This entry tracks the search for the biaxial strain in the (001) plane that brings the minimum direct gap of Al7GaAs8 (P-4m2) to 1.933 eV, within 0.020 eV, using HSE06 calculations in VASP. The structures used here come from an earlier relaxation with r2SCAN. We only have calculations at 0, +1, +2 and +3 %, so those are the settings to choose from.

The search begins at 0 %, with a result of 2.108 eV. An extreme setting was tried first. The value there is too high. Only one direction is left open. Setting +2 % is run next. It yields 1.887 eV. With the target between the values at 0 % and +2 %, the next run goes to +1 % and comes out at 1.994 eV. Neither +1 % nor +2 % gives a result within the tolerance, although the target of 1.933 eV lies between them and no setting sits in between. The best available is +2 %, which gives 1.887 eV. Drawing a straight line between the two results, the target would be reached at roughly +1.6 %.